### Adjustment of share of I replaced by Br to reach a chosen volume per atom for CdHg3I8 (Pmm2)

The aim is to find the share of I replaced by Br that brings the volume per atom of CdHg3I8 (Pmm2) to 37.5 Å³ within 0.4 Å³, using PBE+D3(BJ) calculations performed in VASP. The available runs are restricted to the settings 0, 37.5, 62.5, 75 and 100 %.

Starting at 75 %, the calculation returns 35.2 Å³.

This is below the target, and a single run does not show in which direction to move. A second run is therefore made at 62.5 %. It gives 35.9 Å³.

From the last two runs, a linear estimate puts the target at approximately 34 %. The next run is therefore at 37.5 %, the nearest setting available, and gives 37.6 Å³.

This lies within the tolerance, and the search is complete after three runs.